### Choosing from crystals of space group R3m that contain oxygen on the basis of maximum zone-centre phonon frequency without LO shift

Which of 12 crystals of space group R3m that contain oxygen has a maximum zone-centre phonon frequency without LO shift of 1385 cm⁻¹, within 20 cm⁻¹? The maximum zone-centre phonon frequency without LO shift is calculated for one candidate at a time with PBE in VASP.

The mean nearest-neighbour distance of each candidate is known from earlier calculations and is listed below.

```
candidate  mean nearest-neighbour distance (Å)
MgAl2O4                                   1.88
SrTiO3                                    2.06
HgSnCO                                    2.11
MgTiO3                                    1.87
BaTiO3                                    2.06
EuCO3                                     1.55
KLiTa2O6                                  2.02
ScAlO3                                    1.93
AlInO3                                    1.96
ZrTiSn2O6                                 2.02
CaTiO3                                    1.99
ScZnGaO4                                  1.99
```

The choice is guided by earlier results for crystals of space group R3m that contain oxygen, in which a larger mean nearest-neighbour distance is mostly accompanied by a lower maximum zone-centre phonon frequency without LO shift.

The first calculation, for HgSnCO, yields 565 cm⁻¹.

The result falls short of the target. The next candidate is therefore EuCO3, whose mean nearest-neighbour distance is smaller at 1.55 Å, and it yields 1387 cm⁻¹.

With the target of 1385 cm⁻¹ met within the tolerance, the search ends here, after two runs, with this crystal.